We have 11 crystals that contain dysprosium. We look for one with a density of 4.06 g/cm³, within 0.20 g/cm³. Each candidate is calculated separately with PBE, using VASP. The mean atomic mass of each candidate is already known. It is listed below.

\begin{tabular}{lr}
\hline
candidate & mean atomic mass (u) \\
\hline
Dy3GaS2 (P-62m) & 104 \\
DyBe (P4\_2mc) & 86 \\
RbDyH4 (Cmmm) & 42 \\
DyRhN2 (P4/mmm) & 73 \\
CaDyAs3 (cubic perovskite) & 85 \\
DyMgF (Cm) & 69 \\
Dy3TaF2 (P-6m2) & 118 \\
DyGaH4 (P6/mmm) & 39 \\
Dy3Re (Cu3Au type) & 168 \\
Dy3O2 (P4/mmm) & 104 \\
Dy2H (P6\_3/mmc) & 109 \\
\hline
\end{tabular}

What do earlier results tell us? For crystals that contain dysprosium, the density is mostly higher when the mean atomic mass is higher. We pick candidates with this in mind.

1. For Dy3O2, the first candidate, we get 7.75 g/cm³.
2. The value is above the target. The next candidate should have a lower mean atomic mass. We take RbDyH4, whose mean atomic mass is 42 u. The result is 4.02 g/cm³.

This is the crystal sought. We found it after two runs.